We determine the biaxial strain in the (0001) plane for which the volume per atom of Si2GeSn (P-6m2) comes to 25.0 Å³, within 0.1 Å³, by a sequence of calculations with GFN1-xTB in tblite. At settings other than -1.2, 0, +1.2 and +2.4 %, no runs could be done.

The first run, at 0 %, gives 24.6 Å³. The current result is too low, and stretching a crystal usually gives it more volume. This fixes the side on which the next setting is chosen. At +2.4 % the calculation gives 25.5 Å³. A linear estimate from the last two results places the target near +1.1 %. The run is made at +1.2 %, the closest available setting, and yields 25.0 Å³. With this value the tolerance is met, and the search is complete.